# Target formation energy among crystals that contain lanthanum

This page records a search among 8 crystals that contain lanthanum for a formation energy of -3.6585 eV/atom, within 0.1000 eV/atom. Each candidate is calculated in turn with optB88-vdW in SIESTA. The volume per atom of each candidate, known from earlier calculations, is listed in the table below.

```
candidate          volume per atom (Å³)
KLaZr2O6 (P4/mmm)                  14.3
La3In4Ge (I4/mcm)                  28.9
LaAlO3 (I4/mcm)                    11.2
LaScNb2O8 (Cm)                     13.5
La2Hg3Pt3 (Amm2)                   22.3
La2ScAlO6 (R-3)                    12.3
LaY2ScO6 (Cm)                      13.9
LaMg (CsCl type)                   30.7
```

Earlier results for crystals that contain lanthanum show that those with a larger volume per atom mostly have a higher formation energy. This was used to guide the choice of candidates. The search is started with LaMg. Its formation energy is found to be -0.0996 eV/atom. Since the value is too high, a smaller volume per atom is looked for. LaY2ScO6 (13.9 Å³) is chosen and gives -3.8355 eV/atom. Fitting a straight line to the last two results gives a volume per atom of about 14.7 Å³. So KLaZr2O6 is next, at 14.3 Å³. Its result is -3.6659 eV/atom. This crystal matches the target of -3.6585 eV/atom within the tolerance and is taken as the result of the search.